# Setting the energy of mixing of MgTe (zinc blende): a search over share of Mg replaced by Hg

MgTe (zinc blende): the share of Mg replaced by Hg is sought at which the energy of mixing equals 9.9 meV/atom within 0.2 meV/atom. Runs use PET-OMat-S in UPET 0.3.1. The available settings are limited to 0, 25, 50 and 75 %.

Starting at 25 %, the calculation gives 6.2 meV/atom. The value is too low, and one run does not show the direction. A second run at 50 % gives 9.9 meV/atom. The target was 9.9 meV/atom. This result is within tolerance, and the search stops here.